This section determines the uniaxial strain along z at which YN (rock salt) has a volume per atom of 14.95 Å³, within 0.02 Å³, using r2SCAN in the unnamed plane-wave code. Only the following settings are available for the runs: 0, +0.5, +1, +1.5, +2, +2.5 and +3 %.

With the first setting, 0 %, the value is 14.67 Å³. It is known that stretching a crystal usually gives it more volume. As the current value is too low, the next setting is +1 %, and it gives 14.81 Å³. Drawing a straight line through the last two results puts the target near +2.00 %, so the next run is at +2 %. It gives 14.96 Å³. That is close enough to 14.95 Å³, so the search stops after three runs.